How the biaxial strain in the (10-10) plane sets the volume per atom of CdS (wurtzite)

To find the biaxial strain in the (10-10) plane for which the volume per atom of CdS (wurtzite) equals 25.30 Å³ within 0.04 Å³, we run a series of PBEsol calculations in SIESTA. Runs can be carried out at -2, -1, 0, +1 and +2 % but not in between or beyond these settings.

We start at 0 %, which gives 24.91 Å³.

It is well established that stretching a crystal usually gives it more volume. With the current value too low, the sensible next choice is +1 %, and it yields 25.11 Å³.

A straight line through the last two runs reaches the target at about +2.0 %. The nearest available setting is +2 %, which gives 25.32 Å³.

This meets the tolerance, and the search ends here, having taken three runs in total.